Screening lead vacancies for a target defect formation energy

Among 9 lead vacancies, which one has a defect formation energy equal to 4.60 eV, to within 0.20 eV? We answer this by calculating the defect formation energy of candidates in turn, using PBE in Quantum ESPRESSO.

Earlier calculations have provided the outward shift of the neighbours for every candidate. These are collected in the following table.

| candidate | crystal structure | defect | mean outward shift of neighbours (Å) |
|---|---|---|---|
| KPb2 | cubic Laves | Pb vacancy, cell of 23 atoms | 0.00 |
| PbGeO3 | R3c | Pb vacancy, cell of 29 atoms | 0.04 |
| PbTiO3 | P4mm | Pb vacancy, +0.5% biaxial strain in the (001) plane, cell of 29 atoms | 0.10 |
| ZrHfPb2O6 | R3m | Pb vacancy (site 2 of 2), cell of 29 atoms | 0.16 |
| PbTe | rock salt | Pb vacancy, cell of 31 atoms | 0.03 |
| SiGe2Pb3 | P3m1 | Pb vacancy (next to 4 Ge), cell of 23 atoms | -0.91 |
| ZrTiPb2O6 | P4mm | Pb vacancy (site 2 of 2), cell of 29 atoms | 0.07 |
| Ta6InPb | Pm-3 | Pb vacancy, cell of 31 atoms | -0.15 |
| PbS | I4/mmm | Pb vacancy, +2.25% biaxial strain in the (001) plane, cell of 31 atoms | 0.11 |

For lead vacancies, earlier results indicate that the defect formation energy is mostly higher where the outward shift of the neighbours is larger. We let this steer the search.

The first candidate is the Pb vacancy in PbS, whose defect formation energy comes out at 2.64 eV.

The target has not been reached, and so the next choice is the Pb vacancy in ZrHfPb2O6, with a larger outward shift of the neighbours (0.16 Å). This gives 4.63 eV.

That matches the target of 4.60 eV, so this crystal is the one sought.